Biaxial strain in the (010) plane required for a specified band gap in BN (Fmm2)

The task is to determine the biaxial strain in the (010) plane that brings the band gap of BN (Fmm2) to 3.36 eV within 0.01 eV. All runs use rev-vdW-DF2 in VASP. The accessible settings are limited to -2.4, -1.2, 0, +1.2 and +2.4 %.

The first run, at +1.2 %, gives 3.29 eV. This is below the target. One run does not show which direction to go, so a second run is made at 0 %. It gives 3.35 eV. This satisfies the tolerance, so no further runs are needed. Total: two runs.